# Tuning the product of resistivity and mean free path of TiAl (P4/mmm) by biaxial strain in the (001) plane

This exercise finds the biaxial strain in the (001) plane giving TiAl (P4/mmm) a product of resistivity and mean free path of 9.04 ×10⁻¹⁶ Ω m², within 0.02 ×10⁻¹⁶ Ω m². All runs are PBE calculations in VASP. The calculations can be set up for the following settings and no others: -1.5, 0, +1.5 and +3 %.

The search begins at 0 %, with a result of 8.79 ×10⁻¹⁶ Ω m². The result falls short of the target. A second run at +1.5 % is needed to see the trend, and it yields 9.04 ×10⁻¹⁶ Ω m². This meets the target of 9.04 ×10⁻¹⁶ Ω m² within the tolerance, and the search stops.